At what biaxial strain in the (100) plane does the strain normal to the plane of TiNbAl6 (C2/m) come to 0.544 %, within a tolerance of 0.070 %? Calculations with rev-vdW-DF2 in CP2K 2026.2 are used to find out. For this question the available runs cover -2, -1, +1 and +2 % only.

The search begins at +1 %, where the result is −0.362 %.

So far the result is too low. It is known that a crystal that is stretched in a plane usually gets thinner across it, so −1 % is the natural next step, and it gives 0.356 %.

That moved toward the target without reaching it. Going further, to −2 %, gives 0.705 %.

No available setting reaches the target of 0.544 % within the tolerance. It falls between the results of the neighbours −2 % and −1 %, of which −2 %, with 0.705 %, is the closer. Joining the two results with a straight line puts the target at approximately −1.5 %.